Which of 14 crystals of two elements has a maximum zone-centre phonon frequency without LO shift of 470.6 cm⁻¹, within 10.0 cm⁻¹? We calculate the maximum zone-centre phonon frequency without LO shift with LDA in CP2K 2026.2, one candidate at a time.

Previous calculations provide the mean nearest-neighbour distance of all candidates, and the following table summarizes them.

```
candidate    structure  mean nearest-neighbour distance (Å)
MoS2               R3m                               2.3857
ZrP          rock salt                               2.5991
MoP          NiAs type                               2.4309
Al3In           I4/mmm                               2.9417
InTe            I4/mcm                               2.9834
In2S3             R-3m                               2.5583
SiSn       zinc blende                               2.5617
Si5Sn3           P-4m2                               2.4859
CdTe         rock salt                               2.9857
Ga3Ge             C2/m                               2.6384
GaAs          wurtzite                               2.4308
Si3Sn             Fmm2                               2.3926
BN                 R3m                               1.4377
InSe              C2/m                               2.6564
```

The choice of the next candidate follows a trend seen in earlier results for crystals of two elements: a larger mean nearest-neighbour distance mostly comes with a lower maximum zone-centre phonon frequency without LO shift.

A first calculation, for BN, returns 1394.5 cm⁻¹. Too high a value calls for a larger mean nearest-neighbour distance. With 2.5583 Å, In2S3 fits, and its calculation yields 293.7 cm⁻¹. From a linear estimate through the last two points, the target requires a mean nearest-neighbour distance near 2.3782 Å. The nearest remaining candidate is MoS2, at 2.3857 Å, which gives 471.1 cm⁻¹. The crystal therefore satisfies the condition, and the search stops here.